This section looks for the biaxial strain in the (100) plane that gives NiPdSiGe (Pm) a density of 7.761 g/cm³, allowing a tolerance of 0.020 g/cm³. The calculations were carried out with PBEsol in VASP. The calculations were limited to the settings -2, -1, 0, +1 and +2 %. Any answer therefore refers to one of these values rather than to a point in between.

Starting at 0 % gives a value of 7.934 g/cm³. It is known that stretching a crystal usually lowers its density. As the result up to this point was too high, this pointed towards +1 %, which gave 7.848 g/cm³. A linear estimate based on the last two runs gives about +2.0 %. The nearest available setting is +2 %, and there the result is 7.765 g/cm³. With 7.765 g/cm³ at +2 %, the target is met, and three runs were needed altogether.

A summary of each run, in the sequence in which they were made, is given in the table below.

| strain (%) | density (g/cm³) |
|---|---|
| 0 | 7.934 |
| 1 | 7.848 |
| 2 | 7.765 |